The goal is a film height of 10.648 Å, within 0.009 Å, for ScGeBiTe4 (single layer). The setting to adjust is the biaxial strain in its plane, and each run uses r2SCAN in VASP. Keep in mind that calculations are possible at 0, +0.5, +1 and +1.5 % only.

At 0 %, the first run gives 10.676 Å. Since the starting setting was an extreme one and its result came out too high, the search can only move in one direction. Trying +0.5 % gives 10.631 Å. Since 10.648 Å lies between the results for the adjacent settings 0 % and +0.5 %, and neither is within the tolerance, no available setting fits. The best we can report is +0.5 %, giving 10.631 Å. Linear interpolation between the two suggests about +0.31 %.